The question is which pressure gives Mg2Zn5O7 (R3m) a mean nearest-neighbour distance of 1.96 Å, within 0.01 Å. It was answered by calculations with LDA in CP2K 2026.2. Calculations are available only at the following settings: 0, 4, 8, 12 and 16 GPa.

Starting from 4 GPa, the first result is 1.94 Å.

The value so far is too low. Since pressure usually brings the atoms closer together, the next setting to try is 0 GPa, which gives 1.96 Å. That is close enough to the target of 1.96 Å, and the search ends.